It is asked which of 16 crystals of space group Pm has a Young's modulus of 576.98 GPa, within 10.00 GPa. The Young's modulus is calculated with PET-OMat-S in UPET for one candidate at a time. For each candidate, the volume per atom has already been calculated. The values are given below.

```
candidate,volume per atom (Å³)
Al3Ga4InSbAs7,25.2
ZnSn5Se5S,29.5
Al5GaAs5P,23.1
LaYCo4Au4As4,17.6
Mn3PdIrMo3,13.6
SiGeSn4N8,15.2
Ti3CoSi3Ge,14.5
AlGaPN,15.7
Si5Ge6Sn,23.1
Al3Ga3In2N8,12.3
Mn2Fe3Ni4Pt3,11.8
Co2Pt2Si3Ge,13.8
Ni3PdGe4,14.4
Al5GaSb4AsP,27.3
Nb2W3C2N3,10.7
Ni3RuSi2Ge2,13.3
```

In earlier results for crystals of space group Pm, the Young's modulus mostly falls as the volume per atom rises, a larger volume per atom going with a lower Young's modulus. This trend guides the selection.

A value of 193.85 GPa results for Co2Pt2Si3Ge, the first candidate.

The value is too low. The next candidate is therefore Nb2W3C2N3, whose volume per atom is smaller, at 10.7 Å³, and for which 573.30 GPa is obtained.

With this, the crystal that was sought has been found.